We looked for a bulk modulus of 33.65 GPa, within 1.00 GPa, among 9 crystals that contain cadmium. One candidate at a time was calculated with optB88-vdW in SIESTA 5.4.2.

Previous calculations give the formation energy of all candidates. They are summarised in the table that follows.

| candidate | structure | formation energy (eV/atom) |
|---|---|---|
| CaCdPF | P4/nmm | −1.956 |
| Zn3CdO4 | Pm-3m | −1.601 |
| LaCd | CsCl type | −0.343 |
| CdHgS2 | P3m1 | −0.575 |
| CdPbPF | P4/nmm | −0.955 |
| CdPSe3 | R-3 | −0.306 |
| CdAsSe3 | R-3 | −0.197 |
| CdS | wurtzite | −0.805 |
| Cd2AsI | R3m | −0.383 |

Earlier results for crystals that contain cadmium show that those with a higher formation energy mostly have a lower bulk modulus. This trend guides the choice of candidates.

CdPbPF was calculated first and gave a bulk modulus of 57.00 GPa. Since the value was above the target, we chose a crystal with a higher formation energy. The choice was CdHgS2, at −0.575 eV/atom, which gave 54.77 GPa. The last result exceeded the target. We therefore moved to a higher formation energy and calculated CdPSe3 (−0.306 eV/atom), obtaining 32.70 GPa. It is therefore the crystal that was looked for. The search required three runs.